Tuning the mean nearest-neighbour distance of ThB12 (Fm-3m) through the biaxial strain in the (111) plane

The aim of this part is to find the biaxial strain in the (111) plane at which the mean nearest-neighbour distance of ThB12 (Fm-3m) reaches 1.7999 Å, to within 0.0020 Å, using LDA calculations in the unnamed plane-wave code. Only the settings -1.2, 0, +1.2 and +2.4 % were available for the runs.

The search begins at 0 %, where the result is 1.8134 Å. Physics gives a clear hint here: stretching a crystal usually moves its atoms apart. With the value too high, the next setting to try was -1.2 %, and it produced 1.7995 Å.

This meets the target: at -1.2 % the result is 1.7995 Å, after two runs in total. From interpolation between the runs, the setting that gives exactly 1.7999 Å is about -1.17 %.